The question is at which strain along [11-20] under uniaxial stress the volume per atom of AlGa2SbAs2 (P3m1) reaches 24.19 Å³, within 0.01 Å³. It is answered by LDA calculations in CP2K. Only the settings 0, +0.5, +1 and +1.5 % can be used for the runs.

A first run at 0 % gives 24.13 Å³. Because stretching a crystal usually gives it more volume, a value that is too low indicates on which side the next setting should lie. The setting +0.5 % was taken and yielded 24.19 Å³. The target of 24.19 Å³ is reached within the tolerance. No further settings were tried.